At which strain along [110] under uniaxial stress does the density of Ta3Mo3N4 (P4mm) reach 12.511 g/cm³, within 0.007 g/cm³? Calculations with PBE in the unnamed code answer this. The choice is limited to -0.5, 0, +0.5 and +1 %, since runs are possible only there.

At +1 %, the first run gives 12.491 g/cm³. 0 % comes next and gives 12.560 g/cm³. It was chosen because the value so far is too low and stretching a crystal usually lowers its density. A linear estimate from the last two runs puts the target near +0.71 %. The closest available setting is +0.5 %, which gives 12.526 g/cm³. The target of 12.511 g/cm³ falls between the results for the adjacent settings +0.5 % and +1 %, and neither is within the tolerance. Interpolation gives about +0.71 %. Of the settings available, +0.5 % is closest, with 12.526 g/cm³.